This section looks at the transverse strain of V3W4N7 (P3m1). We look for the strain along [0001] under uniaxial stress where it equals -0.19 %, within 0.04 %. All runs use r2SCAN in the unnamed code. Only the following settings are possible for the runs: -1.6, -0.8, +0.8 and +1.6 %.

The first result, at -1.6 %, is 0.39 %. The value so far is too high. We know that a crystal that is stretched in one direction usually shrinks across it. So the next run used +0.8 %. It gave -0.17 %. The target of -0.19 % is met at +0.8 %, with -0.17 %. In total we made two runs.